Goal: find the biaxial strain in the (0001) plane that brings the band gap of GaInSeS (R3m) to 0.45 eV within 0.03 eV, using PBE+D3(BJ) calculations in VASP 6.6.1. The settings open to me are -1.6, -0.8, 0, +0.8 and +1.6 %. Nothing in between can be run.

My first setting was 0 %, which gives 0.76 eV. The result lies above the target. To see which way the value moves, I made a second run at +0.8 %. It comes out at 0.60 eV. A linear estimate from the last two points puts the target near +1.55 %. I ran the closest setting, +1.6 %, and got 0.45 eV. The result is within tolerance of the target, so no further runs are needed. Total: three runs.